## Finding the biaxial strain in the (0001) plane that gives W2C (CdI2 type) a target mean nearest-neighbour distance

For W2C (CdI2 type), we look for the biaxial strain in the (0001) plane at which the mean nearest-neighbour distance comes to 2.1107 Å within 0.0007 Å. All runs use PBEsol and are done in GPAW. Runs can be done at -1.6, -0.8, 0, +0.8 and +1.6 %, but not at any setting in between or beyond.

A first calculation at 0 % yields 2.1134 Å.

Physics helps here: stretching a crystal usually moves its atoms apart. As the current value is too high, we move to -0.8 %. The result is 2.1104 Å. That falls close enough to 2.1107 Å, and the search is done.